**Finding a target refractive index among crystals that contain sulfur**

The question here is which of 12 crystals that contain sulfur reaches a refractive index of 2.48, within 0.02. Candidates are calculated one after the other with PBEsol, using VASP.

For each candidate, the minimum direct gap is already known from previous calculations. These values are listed below.

```
candidate          minimum direct gap (eV)
BaLi2S2 (P-3m1)                        3.0
Na3AgS2 (Ibam)                         2.5
Mg2ZnCdS4 (P3m1)                       1.9
LiInS2 (I-42d)                         2.2
In4SeS3 (Pm)                           1.3
Al2CS (I-42d)                          1.6
Li2ZnSnS4 (I-42m)                      1.8
Li2CuPS4 (I-4)                         2.1
GaInCdS4 (P222)                        1.5
Mg3HgS4 (P-4m2)                        1.8
Zn3CdS4 (P-43m)                        1.7
Be4CdSe4S (Imm2)                       2.2
```

Within crystals that contain sulfur, previous results show an opposite trend between the two properties: as the minimum direct gap increases, the refractive index mostly decreases. The next candidate is chosen with this in mind. First, Li2ZnSnS4 is calculated. Its refractive index is 2.30. The last result is too low, so a crystal with a smaller minimum direct gap is next: Al2CS, whose minimum direct gap is 1.6 eV. It gives 2.59. A linear estimate from the last two results places the target near a minimum direct gap of 1.7 eV. The closest remaining candidate is Zn3CdS4, at 1.7 eV. It gives 2.48. This crystal fits the search, and no further candidates are needed.